We now ask which of 12 crystals that contain gallium has a formation energy of −2.64 eV/atom, within 0.09 eV/atom. The formation energy is calculated with r2SCAN in the unnamed code, one candidate at a time. The following table shows the mean atomic mass for all candidates, taken as known.

\begin{tabular}{lrr}
\hline
candidate & structure & mean atomic mass (u) \\
\hline
CaAl2Ga2 & P-3m1 & 47 \\
AlGa4N5 & I-4m2 & 38 \\
SrGa2Au3 & P6/mmm & 136 \\
Sc2Zn2GaInO8 & Cm & 38 \\
Ca2Ga2O5 & Ima2 & 33 \\
AlGaP2S8 & C2 & 35 \\
GaInP2 & Amm2 & 62 \\
AlGa2In3N6 & P3m1 & 50 \\
AlGa3InSb5 & R3m & 96 \\
YGa2N3 & P3m1 & 45 \\
MgGaInTe4 & I-4 & 103 \\
Al3Ga2As5 & R3m & 60 \\
\hline
\end{tabular}

For crystals that contain gallium, earlier results suggest a simple trend: the mean atomic mass and the formation energy tend to rise together, so a higher mean atomic mass mostly means a higher formation energy. We let this trend guide the search.

We start the search with SrGa2Au3 and obtain −0.49 eV/atom. That lies above the target, so we look for a lower mean atomic mass. The choice is AlGa2In3N6, whose mean atomic mass is 50 u, and the result is −0.44 eV/atom. The result for AlGa2In3N6 moved away from the target, against the rule of thumb, so the mean atomic mass is not all that counts. We continue the search. We are above the target, and a crystal with a lower mean atomic mass comes next: Ca2Ga2O5, at 33 u. Its result is −2.63 eV/atom. This is close enough to the target, so we have found the crystal in question.